This search finds the biaxial strain in the (0001) plane for which the band gap of Al3Ga3AsP5 (P3m1) equals 1.939 eV within 0.005 eV. Calculations: HSE06@PBE, GPAW 26.7.0. Geometries were taken from an earlier relaxation with PBEsol. We can only run the calculations at -0.5, 0, +0.5 and +1 %.

We start at 0 %. The result is 1.976 eV.
The value is too high, but the direction is not yet known. A second run at +0.5 % gives 2.009 eV.
From the last two runs, a straight line hits the target at roughly -0.56 %. At -0.5 %, the closest setting, the result is 1.936 eV.
The result meets the tolerance. We stop here.